Lattice parameter c of Ni4Ag5Sn3 (P3m1) as a function of pressure

Calculations with PET-OMat-S in UPET locate the pressure that brings the lattice parameter c of Ni4Ag5Sn3 (P3m1) to 11.326 Å, within 0.010 Å. Values exist only at 0, 1.5, 3, 4.5 and 6 GPa, with no intermediate settings.

Initially, at 4.5 GPa, the value is 11.130 Å. The result is too low, and because pressure usually shortens the lattice parameters, the correction points toward 3 GPa. The run there gives 11.188 Å. A linear estimate places the target at about −0.6 GPa. The run at the nearest setting, 0 GPa, yields 11.328 Å. As this lies within the tolerance, no further runs are needed. The search took three runs.